**Finding the pressure that gives YGaN2 (P-4m2) a target band gap**

At which pressure does the band gap of YGaN2 (P-4m2) come to 1.360 eV, within 0.005 eV? To answer this, G0W0@LDA calculations are run in ABINIT 10.8.3 at several settings. The crystal structures used here were relaxed beforehand with r2SCAN. Only the settings 0, 2.5, 5 and 7.5 GPa can be computed.

The first run, at 0 GPa, gives 1.319 eV. Because the first run was made at an extreme setting and came out too low, every remaining choice lies on one side of it. The workflow therefore moves to 5 GPa, and this run returns 1.397 eV. A linear estimate from the last two results places the target near 2.6 GPa. The next run is therefore at 2.5 GPa, the closest setting available, and it gives 1.362 eV. With this result inside the tolerance, the workflow stops, having used three runs in total.